For Mg2IBr3 (P3m1), the task is to find the pressure at which the minimum direct gap comes to 3.084 eV, give or take 0.005 eV. The runs were done with PBE+D3(BJ) in GPAW. One thing to be aware of is that the setting cannot be varied freely. Runs are possible at 0, 1, 2 and 3 GPa and at no other values.

I started at 0 GPa, which gives 3.047 eV. Starting at an extreme setting has a useful consequence here: the value was too low, so every remaining candidate lies on the same side. The next run used 2 GPa and returned 3.119 eV. If the value changed linearly, the target would be reached near 1.0 GPa. So the next run is at 1 GPa, the nearest setting available, giving 3.082 eV. That is close enough to 3.084 eV, so no further runs were needed.

Below are all the runs described above, listed in the order I made them.

```
pressure (GPa)  minimum direct gap (eV)
0                                 3.047
2                                 3.119
1                                 3.082
```